To find a crystal among 12 crystals that contain niobium with a Debye temperature of 673.32 K (within 20.00 K), candidates were calculated one after another at the PBEsol level using the unnamed code. The volume per atom of each candidate is known from earlier calculations and is listed in the following table.

| candidate | structure | volume per atom (Å³) |
|---|---|---|
| NbMo | Cmme | 16.3 |
| NbMo3N4 | P-6m2 | 10.0 |
| Nb2VC3 | P-3m1 | 10.3 |
| Nb2Si2CN | P4mm | 11.4 |
| TaNb4Mo5 | P4/mmm | 16.3 |
| NbW8 | I4/mmm | 15.9 |
| NbVN2 | P3m1 | 11.6 |
| LaNbSe4 | C2/c | 25.7 |
| NbCu6Mo | P4/mmm | 12.7 |
| RbK2Nb3O9 | P3m1 | 13.0 |
| TaNbW2 | P4/mmm | 16.5 |
| Nb4Se3S | P-6m2 | 16.9 |

The choice among the candidates is guided by earlier results for crystals that contain niobium, in which a larger volume per atom mostly came with a lower Debye temperature.

Calculated first, RbK2Nb3O9 has a Debye temperature of 409.03 K. With the result below the target, we turned to NbMo3N4, whose volume per atom of 10.0 Å³ is smaller, and found 781.40 K. A linear estimate from the last two results places the target near a volume per atom of 10.9 Å³. The closest remaining candidate is Nb2Si2CN, with 11.4 Å³. It gives 669.63 K. Since this lies within the tolerance, this crystal is the one that was looked for, and three runs were needed in all.